Among 11 crystals of three elements, we look for a formation energy of -3.4987 eV/atom. A deviation of up to 0.0800 eV/atom is accepted. Candidates are calculated one by one with r2SCAN, using VASP. Here is the mean nearest-neighbour distance for each candidate, taken from earlier calculations.

| candidate | structure | mean nearest-neighbour distance (Å) |
|---|---|---|
| MgZn2N2 | P-3m1 | 2.08 |
| Hf2Ti6C5 | R-3m | 2.14 |
| Hf4WSi5 | R-3m | 2.62 |
| Mg4Zn3O7 | R-3m | 2.11 |
| HgPbSe2 | R-3m | 2.95 |
| Mg4SiGe | P4/mmm | 2.74 |
| ZrTiO4 | Pmma | 1.99 |
| Ti3NbAl12 | Im-3m | 2.79 |
| MgHg7O8 | Cm | 2.06 |
| TiPtGe2 | Pmc2_1 | 2.55 |
| Mg5Se2S3 | I-4m2 | 2.49 |

Earlier results for crystals of three elements give a useful rule. A larger mean nearest-neighbour distance mostly comes with a higher formation energy. So the mean nearest-neighbour distance guides the choice.

We start with TiPtGe2. The result is -0.4767 eV/atom. This is too high. So the next crystal should have a smaller mean nearest-neighbour distance. We take ZrTiO4, with mean nearest-neighbour distance 1.99 Å. It gives -3.5382 eV/atom. So this is the crystal we were looking for.